**Searching among films that contain gallium for a given band gap**

Task: among 10 films that contain gallium, find one with a band gap of 1.235 eV ± 0.070 eV. Each candidate is calculated separately with PBE in GPAW. Earlier calculations give the following mean nearest-neighbour distances for the candidates.

| candidate | crystal structure | film | mean nearest-neighbour distance (Å) |
|---|---|---|---|
| TaNbGa6(010) | C2/m | 5.7 Å | 2.6754 |
| LiGaSe2(11-20) | R3m | 12.2 Å | 2.3935 |
| Al2Ga3As5(100) | Imm2 | 8.1 Å | 2.4702 |
| MnGa(110) | P4/mmm | 7.7 Å | 2.6258 |
| AlGa2As3(100) | I-4m2 | 8.1 Å | 2.4725 |
| AlGa3InAs5(010) | Cm | 4.1 Å | 2.4572 |
| LiGaS2(11-20) | R3m | 7.2 Å | 2.3529 |
| Ga2Au(111) | antifluorite | 7.2 Å | 2.6718 |
| Ga2BAs3(100) | Imm2 | 5.7 Å | 2.2188 |
| AlGaCo2(110) | P4/mmm | 8.1 Å | 2.4501 |

Guide for the choice: in earlier results for films that contain gallium, the band gap was mostly smaller where the mean nearest-neighbour distance was larger.

We start with LiGaS2(11-20) and obtain 3.004 eV. The value exceeds the target, so the next candidate has a larger mean nearest-neighbour distance. MnGa(110), at 2.6258 Å, gives 0.000 eV. A straight line through the last two results gives a target mean nearest-neighbour distance of about 2.5136 Å. AlGa2As3(100), at 2.4725 Å, is the closest one left and yields 1.126 eV. The linear estimate is a mean nearest-neighbour distance of about 2.4577 Å. Of the remaining candidates, AlGa3InAs5(010) comes closest with 2.4572 Å, and it gives 1.651 eV. The result is above the target. We move to a larger mean nearest-neighbour distance and take Al2Ga3As5(100) (2.4702 Å), which gives 1.157 eV. The search for the target of 1.235 eV ends without a result. Based on the results and the guiding rule, the mean nearest-neighbour distance should be between 2.4572 Å and 2.4702 Å. None of the untried candidates has a value there. The best result was 1.157 eV, for Al2Ga3As5(100).